### Finding the strain along [111] under uniaxial stress that gives Rb2KVF6 (Fm-3m) the wanted mean nearest-neighbour distance

So, for Rb2KVF6 (Fm-3m), we're looking for the strain along [111] under uniaxial stress where the mean nearest-neighbour distance comes out at 2.231 Å, within 0.001 Å. Each run is a PBEsol calculation in VASP 6.6.1. The runs available to us cover -3.6, -2.4, -1.2 and 0 %, and nothing in between.

Our first run is at -2.4 %, and it returns 2.210 Å. With the value too low, and given that stretching a crystal usually moves its atoms apart, the next setting to try is 0 %. It gives 2.231 Å. So we are within the tolerance of the target and can stop here.